### Selecting from crystals that contain lutetium by band gap

The aim is to find which of 12 crystals that contain lutetium has a band gap of 2.64 eV, within 0.20 eV. The band gap is calculated for one candidate at a time with PBEsol in SIESTA 5.4.2. The table lists the formation energy of each candidate, taken from earlier calculations.

```
candidate           formation energy (eV/atom)
Lu2MgTa (Heusler)                       0.3445
LuTa2AlSe8 (Cm)                        -0.7672
LuAlO3 (P2_1/m)                        -3.2796
Lu2CuO4 (I4/mmm)                       -2.7796
LuScTa2Se8 (Cm)                        -0.9178
Lu3YZr4Hf8 (P-6m2)                      0.0452
Lu2ScGaO6 (P-6m2)                      -3.2326
LuScAl2O6 (P-6m2)                      -2.9441
LuYO3 (P3m1)                           -3.6694
Lu2GaPt8Sb (R3m)                       -0.6752
LuAlO3 (R3c)                           -3.5085
Lu2TaNbO8 (P2)                         -3.3213
```

The candidates are crystals that contain lutetium. For such crystals that contain lutetium, earlier results link a higher formation energy with a smaller band gap in most cases. The choice relies on this link.

The search starts with LuTa2AlSe8, which gives 0.43 eV.

To bring the value up, Lu2CuO4 is calculated next, with a lower formation energy of -2.7796 eV/atom. It yields 0.00 eV.

The result for Lu2CuO4 moved away from the target, against the rule of thumb, so formation energy alone does not decide the outcome. The search continues. To bring the value up, LuYO3 is calculated next, with a lower formation energy of -3.6694 eV/atom. It yields 4.15 eV.

Joining the two most recent results by a straight line indicates a formation energy of about -3.3456 eV/atom. Among those left, Lu2TaNbO8 (-3.3213 eV/atom) lies nearest and gives 3.46 eV.

On a linear estimate, the target corresponds to a formation energy of about -2.9076 eV/atom. Among the candidates not yet tried, LuScAl2O6 is closest with -2.9441 eV/atom. Its result is 2.56 eV.

This is within the tolerance. The search ends after five runs with this crystal.